Finding the strain along [0001] under uniaxial stress that gives Co3Si (P6_3/mmc) the wanted mean nearest-neighbour distance

Let's find which strain along [0001] under uniaxial stress brings the mean nearest-neighbour distance of Co3Si (P6_3/mmc) to 2.4347 Å, within 0.0007 Å. The calculations use GFN1-xTB in tblite. The set of possible runs is limited to 0, +1, +2 and +3 %.

Our first setting is +3 %, and it gives 2.4283 Å.
So the opening run was at the edge of the range, and it gave too low a value. There is no room to go further out, which means every remaining candidate is on one side. We take +1 % next and get 2.4406 Å.
Using a straight line through the two latest runs, we'd expect the target at about +2.0 %. We run the nearest setting, +2 %, and get 2.4347 Å.
So the result falls within the tolerance, and the search is finished after three runs.

For reference, here is every run in the order it was made.

```
strain (%)  mean nearest-neighbour distance (Å)
3                                        2.4283
1                                        2.4406
2                                        2.4347
```